To find which of 11 crystals of 5 elements has a band gap of 1.453 eV within 0.100 eV, candidates are calculated singly with PBEsol in Quantum ESPRESSO.

Earlier calculations provide the mean nearest-neighbour distance of all candidates. They are listed here.

| candidate | mean nearest-neighbour distance (Å) |
|---|---|
| RbKInCuCl6 (F-43m) | 2.672 |
| CaLiMg3B3N6 (R-3m) | 1.682 |
| ZnCdCu4Ge2Te8 (C2) | 2.573 |
| CoPtIrRuSi8 (Pmm2) | 2.359 |
| CsRbMnHgF6 (P4/nmm) | 2.197 |
| BaSrTaAlO6 (F-43m) | 2.114 |
| MgZn2Cd2HgO6 (Cm) | 2.042 |
| KBe2BO3F2 (R-3c) | 1.593 |
| BaSrHf2Pt4Bi4 (R3m) | 2.781 |
| KCaNbSnO6 (F-43m) | 2.146 |
| MgZn3SiSnO8 (R3m) | 1.879 |

Earlier results for crystals of 5 elements show that those with a larger mean nearest-neighbour distance mostly have a smaller band gap. This trend guided the choice of candidates. The search starts with CoPtIrRuSi8, which gives 0.000 eV. Since the value is below the target, BaSrTaAlO6 is chosen for its smaller mean nearest-neighbour distance of 2.114 Å. Its result is 3.634 eV. A linear estimate from the last two results gives a mean nearest-neighbour distance of about 2.261 Å. Of the remaining candidates, CsRbMnHgF6 (2.197 Å) is closest. It yields 1.485 eV. This is the crystal that was looked for, and the search ends.